A target effective hole mass: choosing among crystals of space group C2/m

Suppose we need an effective hole mass of 0.4 mₑ, within 0.1 mₑ, and have 9 crystals of space group C2/m to choose from. Using GLLB-SC in GPAW 26.7.0, we calculate the effective hole mass of one candidate after another. The structures used here come from an earlier relaxation with r2SCAN, a different method. We start from the minimum direct gap values of the candidates, which come from earlier calculations:

| candidate | minimum direct gap (eV) |
|---|---|
| Ge3SnO8 | 3.2 |
| Sc3AlN4 | 1.8 |
| YSc2N3 | 1.7 |
| Y2Ti2O7 | 6.4 |
| Si3SnO8 | 6.1 |
| Mg3Zn2Cd3S8 | 2.0 |
| Ti4Pb2O9F2 | 4.4 |
| Ba4NbInO8 | 4.8 |
| Si3GeO8 | 6.6 |

Among crystals of space group C2/m, a larger minimum direct gap mostly goes with a larger effective hole mass, according to earlier results. This helps us choose. Starting with Ti4Pb2O9F2, we get an effective hole mass of 2.1 mₑ. Since the value is too high, the next candidate has a smaller minimum direct gap: YSc2N3 with 1.7 eV, giving 0.4 mₑ. So this is the crystal we wanted, found after two runs.